Using HSE06 in the unnamed plane-wave code, we searched among 8 crystals of space group I-42d for one whose elastic constant C11 is 56 GPa, allowing a deviation of 7 GPa, and calculated the candidates one by one. Earlier calculations have already given the volume per atom for every candidate, and these values are collected in the following table.

| candidate | volume per atom (Å³) |
|---|---|
| CO2 | 7.5 |
| SiO2 | 15.4 |
| LiGaSe2 | 23.4 |
| MgHgTe2 | 34.5 |
| GeO2 | 16.6 |
| AgAsN2 | 12.7 |
| Ga2SiS | 21.7 |
| SnO2 | 23.3 |

Among crystals of space group I-42d, a larger volume per atom has generally gone together with a lower elastic constant C11 in earlier results, so the search was steered accordingly.

A first calculation, for CO2, yielded an elastic constant C11 of 343 GPa. The result was too high. We therefore chose a candidate with a larger volume per atom, LiGaSe2 with 23.4 Å³, and obtained 57 GPa. The search therefore stopped with this crystal as the one being looked for.